**Searching films with (11-20) faces that contain ruthenium for a wanted surface energy**

Among 11 films with (11-20) faces that contain ruthenium, the aim is one with a surface energy of 1.79 J/m², within 0.08 J/m². Candidates are calculated one after another with SevenNet-l3i5 in SevenNet 0.13.0.

For each candidate, the mean nearest-neighbour distance is known from previous calculations:

```
candidate	crystal structure	film	mean nearest-neighbour distance (Å)
Al4CoRu(11-20)	R-3m	8.1 Å	2.41
CoRuSi2Sb2(11-20)	R3m	8.3 Å	2.39
RuMo(11-20)	WC type	8.3 Å	2.62
Co3Ru4(11-20)	R-3m	3.9 Å	2.33
CoRu(11-20)	R-3m	5.2 Å	2.47
MgRuN2(11-20)	R3m	8.2 Å	1.90
TiNbAl2Ru4(11-20)	R-3m	6.4 Å	2.57
IrRu(11-20)	R-3m	6.7 Å	2.62
PtRu(11-20)	WC type	6.9 Å	2.60
Al4CuRu(11-20)	R-3m	8.2 Å	2.49
Ru(11-20)	hcp	8.2 Å	2.61
```

Earlier results for films with (11-20) faces that contain ruthenium show that those with a larger mean nearest-neighbour distance mostly have a higher surface energy. I used this to choose the candidates.

First candidate: CoRuSi2Sb2(11-20), giving 0.93 J/m². Since the value is too low, the next choice is PtRu(11-20), whose mean nearest-neighbour distance is larger at 2.60 Å. The result is 1.76 J/m². So this crystal is the one that was wanted, and no further candidates need to be checked.